**A target shear modulus among crystals of the CsCl type**

Candidates: 15 crystals of the CsCl type. Target shear modulus: 22.18 GPa, within 4.00 GPa. Method: PET-OMat-S in UPET 0.3.1, one candidate at a time. Earlier calculations give the volume per atom of each candidate:

```
candidate,volume per atom (Å³)
InPb,29.98
CePt,22.81
NbMo,16.93
CdAg,19.52
MnCd,18.07
TiOs,14.84
CuPd,13.62
CdAu,19.50
InRh,16.97
LiMg,20.05
MgSc,23.27
MnAu,16.57
ScCd,22.28
NiSi,11.25
RuSi,12.65
```

The choice is guided by earlier results for crystals of the CsCl type. There, a larger volume per atom usually means a lower shear modulus. The search starts with ScCd. The result is 32.51 GPa. The result is too high. Next is MgSc, with a larger volume per atom (23.27 Å³). It gives 23.34 GPa. This is the crystal sought. The search ends after two runs.